This section searches 8 crystals of space group I-42d for a band gap of 1.97 eV, with a tolerance of 0.20 eV. The calculations use HSE06 in the unnamed plane-wave code and proceed candidate by candidate. A separate relaxation with r2SCAN supplied the crystal structures.

The candidates and their known mean atomic masses appear in the table.

```
candidate  mean atomic mass (u)
GaAlP2                       40
AgPN2                        42
AlAgS2                       50
AlGaBi2                     129
LiAlO2                       16
AlAgSe2                      73
CdPbAs2                     117
Mg2SeS                       40
```

Among crystals of space group I-42d, a higher mean atomic mass has in earlier results mostly gone together with a smaller band gap. The search draws on this tendency.

1. For AlGaBi2, the first candidate, the calculation yields 0.00 eV.
2. The value lies below the target. A lower mean atomic mass is called for, and AlAgSe2, at 73 u, gives 2.31 eV.
3. The value lies above the target. A higher mean atomic mass is called for, and CdPbAs2, at 117 u, gives 0.00 eV.

The search ends without a match. On the results so far and the rule that guided the search, the wanted crystal should have a mean atomic mass between 73 u and 117 u. None of the untried candidates lies in that range. The closest result was that of AlAgSe2, at 2.31 eV.